We want the share of As replaced by Sb at which CdSiAs2 (I-42d) has a Poisson's ratio of 0.3587, to within 0.0007. To find it we run SevenNet-l3i5 in SevenNet 0.13.0 at several settings. Only 0, 25, 50, 75 and 100 % are available as settings for a run.

A first calculation at 25 % yields 0.3473.

Too low, but one point says nothing about the direction. A second run at 0 % gives 0.3455.

Going the other way this time, we run at 50 % and obtain 0.3500.

The last step went the right way but not far enough, so we go further, to 75 %. It gives 0.3542.

We moved in the right direction, just not far enough. The next run is at 100 %, further on, and gives 0.3586.

That meets the target of 0.3587 within the tolerance, so no further runs are needed.